**Finding the pressure that gives HfTi2NbSi4 (Pmmm) the wanted volume per atom**

This search looks for the pressure that gives HfTi2NbSi4 (Pmmm) a volume per atom of 14.924 Å³, within 0.050 Å³. All runs use PBEsol in SIESTA. Only a fixed set of settings is available for runs, namely 0, 2.5, 5 and 7.5 GPa.

Starting at 7.5 GPa, we get 14.593 Å³. The value so far is too low. Since pressure lowers the volume per atom, the next setting to try is 5 GPa, and it gives 14.818 Å³. We are closer but not yet there, so the next run goes further, to 2.5 GPa. It gives 15.066 Å³. This search finishes without a setting inside the tolerance. The closest result is 14.818 Å³, from 5 GPa. The target of 14.924 Å³ falls between the results of the neighbouring settings 2.5 GPa and 5 GPa, and a straight-line estimate places it near 3.9 GPa.

Below is the complete run log for this search, in the order the runs were made.

| pressure (GPa) | volume per atom (Å³) |
|---|---|
| 7.5 | 14.593 |
| 5 | 14.818 |
| 2.5 | 15.066 |